We calculate the density of 11 crystals of space group Cm with SevenNet-l3i5 in SevenNet 0.13.0, one candidate at a time, until one comes within 0.200 g/cm³ of 5.801 g/cm³. For every candidate the mean atomic mass is known in advance, as shown here.

```
candidate   mean atomic mass (u)
Ni3AgSn2Sb                    92
Na4SiGeS5O                    31
Zr2HfTiN4                     58
In5As4P                       90
Ga3InAs2P2                    67
Y2SiGeO7                      36
Sc2SiGeO7                     28
Y2TaPO8                       43
MnFe5Co                       56
Mg2HgO3                       50
BaSr3Sn2O8                    55
```

In earlier results for crystals of space group Cm, the density was mostly higher where the mean atomic mass was higher. We use that to pick the next candidate.

To begin, we calculate Zr2HfTiN4 and obtain 8.349 g/cm³. Above target. Going to a lower mean atomic mass, we calculate Na4SiGeS5O (31 u) and get 2.184 g/cm³. The last two results, joined by a straight line, point to a mean atomic mass near 47 u. Running Mg2HgO3, whose mean atomic mass of 50 u is the nearest among those left, gives 5.840 g/cm³. This crystal meets the target within the tolerance. The search took three runs in total.